**Searching crystals of four elements for a given band gap**

Among 11 crystals of four elements, we look for one with a band gap of 4.900 eV ± 0.100 eV. Candidates are calculated one by one with B3PW91 in VASP 6.6.1. Relaxation of the structures was done first, with HSE06. Each candidate's mean atomic mass, known in advance, is given below.

| candidate | structure | mean atomic mass (u) |
|---|---|---|
| Ba2LaRuO6 | P-1 | 61 |
| Zr2HfTiO8 | Cmm2 | 45 |
| BaTiAl2O6 | R32 | 34 |
| Lu3Si5N9O | Pbcm | 45 |
| CdCu2SiTe4 | Aem2 | 97 |
| Al3Si5N9O | Pbcm | 20 |
| CdCu2GeSe4 | I-4 | 79 |
| BaZrAl2O6 | R32 | 38 |
| Zr2TiSiO8 | Cmm2 | 32 |
| CdCu2SiTe4 | Ama2 | 97 |
| AlGaAg2O4 | R-3m | 47 |

Guide: among crystals of four elements, earlier results link a higher mean atomic mass with a smaller band gap in most cases. First candidate: Zr2HfTiO8, with 4.550 eV. The result is below the target. A lower mean atomic mass is needed, so BaZrAl2O6 (38 u) comes next and gives 4.913 eV. This matches the target of 4.900 eV, so this crystal is the one sought. The search ends after two runs.